The volume per atom of HfN (NiAs type) should come to 11.423 Å³, within 0.010 Å³. The strain along [0001] under uniaxial stress that achieves this is sought with PBEsol in VASP. At 0, +1.2, +2.4 and +3.6 % a run is possible, and at no other setting.

Starting at 0 % yields 11.334 Å³. So far the result is too low, and stretching a crystal usually gives it more volume. That points to +1.2 %, which gives 11.418 Å³. With 11.418 Å³, the run at +1.2 % meets the target. This took two runs in all.